The task is to find the biaxial strain in the (001) plane at which PbBr2 (rutile) has a volume per atom of 37.150 Å³, to within 0.030 Å³. The calculations use PBEsol in VASP. The data set covers the settings -1, -0.5, 0, +0.5 and +1 % and no others.

Run one is made at 0 %. It gives 37.403 Å³.

The value so far is too high. Since stretching a crystal usually gives it more volume, the next setting to try is -1 %, which gives 37.141 Å³. This is within the tolerance, so the search ends here.